Selecting among crystals of space group P4/nmm by their Young's modulus

Among 14 crystals of space group P4/nmm, we look for one with a Young's modulus of 184.91 GPa, within 7.00 GPa, calculating the Young's modulus with MACE-MPA-0 in MACE for one candidate at a time.

Earlier calculations give the volume per atom for every candidate, as summarised in the following table.

| candidate | volume per atom (Å³) |
|---|---|
| CoNiGe4 | 15.57 |
| CaZr2Pb2 | 28.76 |
| TiVC | 11.54 |
| VAu | 15.47 |
| GdAuSb2 | 24.77 |
| NaLaSO | 19.98 |
| BaSrTiNbO6 | 13.39 |
| NbMo | 16.84 |
| BaSrHfSnO6 | 14.38 |
| FeAgAs | 15.43 |
| BaMgGa | 31.66 |
| LaAlPt2Si | 19.23 |
| BaIrGe | 29.71 |
| In2SeS | 24.57 |

Among crystals of space group P4/nmm, a larger volume per atom has mostly gone together with a lower Young's modulus in earlier results. This trend guides which candidate we try next.

1. The search starts with GdAuSb2, which gives 82.14 GPa.
2. Since the value is too low, the next candidate should have a smaller volume per atom. We chose NbMo, with 16.84 Å³, and found 181.55 GPa.

This is close enough to 184.91 GPa to satisfy the tolerance, and we take this crystal as the result.